Finding the strain along [1-100] under uniaxial stress that gives GaIn3Te2Se2 (P3m1) a target band gap

We want to find the strain along [1-100] under uniaxial stress at which GaIn3Te2Se2 (P3m1) has a band gap of 0.36 eV, give or take 0.01 eV. The runs use PBE+D3(BJ) in GPAW. The set of settings that can be run is fixed to -2, -1, 0 and +1 %.

We start at 0 % and get 0.24 eV. This is too low. To find out which way the value moves, we make a second run at +1 % and get 0.17 eV. Going by a straight line through the two latest results, the target should be at roughly -1.7 %. So we take -2 %, the nearest available, and obtain 0.36 eV. That is close enough to 0.36 eV, and the search ends after three runs.

All runs are summarised in the following table, kept in the order in which they ran.

| strain (%) | band gap (eV) |
|---|---|
| 0 | 0.24 |
| 1 | 0.17 |
| -2 | 0.36 |